Calculations with MACE-MPA-0 in MACE 0.3.16 were used to determine the biaxial strain in the (0001) plane for which AlFe2BiO6 (R3) reaches a density of 6.627 g/cm³, within 0.020 g/cm³. Calculations are available only at -4.5, -3, -1.5 and 0 %, so the answer is limited to these settings.

At 0 %, the starting point, the result is 6.410 g/cm³.
So far the result is too low. Because stretching a crystal usually lowers its density, the search continued with −3 % and obtained 6.582 g/cm³.
The last step helped but did not go far enough, so −4.5 %, further along, came next and gave 6.670 g/cm³.
The neighbouring settings −4.5 % and −3 % bracket the target of 6.627 g/cm³, but both results fall outside the tolerance, and the search stops without a match. The nearest result is 6.670 g/cm³ at −4.5 %. Joining the two results by a straight line gives about −3.8 % for the target.